Selecting films that contain selenium by minimum direct gap

Among 8 films that contain selenium, the one sought has a minimum direct gap of 2.5 eV, allowing 0.1 eV. Its minimum direct gap is obtained candidate by candidate with PBE in Quantum ESPRESSO.

The table lists the mean nearest-neighbour distance for each candidate, known from earlier calculations.

| candidate | crystal structure | film | mean nearest-neighbour distance (Å) |
|---|---|---|---|
| Si2SeO3(001) | – | 7 Å, Se at the surface | 1.6997 |
| Zn5TeSe4(100) | I-4m2 | 4.1 Å | 2.4203 |
| In2SeS(100) | Pmn2_1 | 6.1 Å | 2.5076 |
| Zn3Se2S(11-20) | P3m1 | 4.0 Å | 2.3366 |
| AlInSe3(10-10) | R32 | 3.9 Å | 2.5133 |
| ZnCd2Se2S(010) | Cm | 6.3 Å | 2.4420 |
| Cd6Te5Se(10-10) | P31m | 13.9 Å | 2.7736 |
| Pb6SeS5(10-10) | P-3m1 | 3.7 Å | 2.6605 |

Earlier results for films that contain selenium show that those with a larger mean nearest-neighbour distance mostly have a smaller minimum direct gap. This guides the choice among the candidates. The search opens with Cd6Te5Se(10-10), whose minimum direct gap comes out as 1.2 eV. Since the result falls short of the target, Zn3Se2S(11-20) follows, its mean nearest-neighbour distance being smaller at 2.3366 Å. The result is 2.5 eV. This crystal matches the target of 2.5 eV and is the one that was looked for. The search ends after two runs.